There are 10 crystals of space group R3m that contain phosphorus to choose from, and the goal is a minimum direct gap of 0.476 eV within 0.020 eV. Candidates are calculated in turn with PBEsol in the unnamed plane-wave code.

Here is the formation energy of each candidate, taken from earlier calculations:

```
candidate    formation energy (eV/atom)
Al2In3As2P3                     -0.2960
Al3B2AsP4                       -0.1728
GaIn6P7                         -0.2221
Ga2In5P7                        -0.2382
AlGa2InP4                       -0.3754
Al4SbAsP2                       -0.3743
Ga7As5P2                        -0.3353
Al3GaInP5                       -0.4509
Ga2AsP                          -0.3524
GaIn4P5                         -0.2273
```

Earlier results for crystals of space group R3m that contain phosphorus show that those with a higher formation energy mostly have a smaller minimum direct gap. That guides the choice of the next candidate. Starting with Al4SbAsP2, the calculated minimum direct gap is 0.654 eV. The result is above the target, so I moved to a crystal with a higher formation energy, namely Al2In3As2P3 at -0.2960 eV/atom. It gives 0.658 eV. This run on Al2In3As2P3 did not follow the expected trend, so the formation energy is not the only thing that counts. The search continues. To bring the value down, the next candidate has a higher formation energy: Ga2In5P7 (-0.2382 eV/atom). The result is 0.577 eV. The last result lies above the target. Going to a higher formation energy, the choice is GaIn6P7 with -0.2221 eV/atom, giving 0.455 eV. The last result lies below the target. Going to a lower formation energy, the choice is GaIn4P5 with -0.2273 eV/atom, giving 0.470 eV. The value is acceptably close to 0.476 eV, which makes this crystal the answer.